The biaxial strain in the (001) plane at which the mean nearest-neighbour distance of Pd3As (I-4) comes to 2.4996 Å, within 0.0006 Å, is sought. Calculations were performed with r2SCAN in VASP 6.6.1. No settings other than -2, -1, 0, +1 and +2 % were considered in the calculations.

At 0 %, the first run yields 2.4957 Å. The next run used +2 %, which gave 2.4996 Å. This setting was chosen on the side indicated by physics, since stretching a crystal usually moves its atoms apart and the preceding value was too low. The deviation from the target is within the tolerance. The search was therefore closed.